Finding the biaxial strain in its plane that gives AlPN2 (single layer) the film height we want

So, for AlPN2 (single layer): which biaxial strain in its plane brings its film height to 3.62 Å, to within 0.01 Å? We'll work it out with PBE+D4, using VASP. We can only run it at -0.8, 0, +0.8 and +1.6 %, so those are the settings to pick from.

Our first run is at 0 %, and it comes out at 3.57 Å.

That's too low, and from one run we can't tell which way to go, so we try +0.8 %. It gives 3.53 Å.

A linear estimate based on the last two runs says about −1.00 %. The nearest setting we have is −0.8 %, giving 3.61 Å.

So we're within the tolerance, and that ends the search.